**Pressure and the band gap of CaSe (rock salt)**

Question: at which pressure does the band gap of CaSe (rock salt) reach 1.98 eV, within 0.01 eV? Calculations with PBEsol+D3 in SIESTA answer it. Only the following settings are available: 0, 1, 2 and 4 GPa.

The search begins at 4 GPa, with a result of 1.84 eV. The first run used a setting at one end of the range. Its result was too low. Only settings on one side remain. The next run uses 1 GPa and gives 1.99 eV. That meets the tolerance, and the search stops after two runs. By interpolation, the value would be exactly 1.98 eV at about 1.20 GPa.